The aim is to find the biaxial strain in the (001) plane at which TiSnPb2O6 (I4mm) has a volume per atom of 12.961 Å³, to within 0.020 Å³. Calculations use r2SCAN in VASP 6.6.1. Runs are possible only at -0.8, 0, +0.8 and +1.6 %.

A first calculation at 0 % yields 13.046 Å³. So far the value is too high. We know that stretching a crystal usually gives it more volume. The search therefore moves to −0.8 % and obtains 12.957 Å³. This lies within the tolerance. The search stops here, after two runs.